The question addressed here is what pressure gives InCuO2 (P4mm) a lattice parameter c of 3.164 Å, allowing a deviation of 0.020 Å. It is answered by calculations with PET-OMat-S in UPET 0.3.1. Only the following settings can be computed: 0, 2, 4 and 8 GPa.

The search begins at 0 GPa, where the result is 3.356 Å. The result up to this point is too high. Given that pressure usually shortens the lattice parameters, the setting 2 GPa is taken next, and it gives 3.198 Å. The previous step approached the target without reaching it. A run further along, at 4 GPa, gives 3.122 Å. Neither 2 GPa nor 4 GPa, the two neighbouring settings whose results enclose 3.164 Å, comes within the tolerance. The nearer result belongs to 2 GPa and amounts to 3.198 Å. A linear estimate between the two points gives about 2.9 GPa for the target.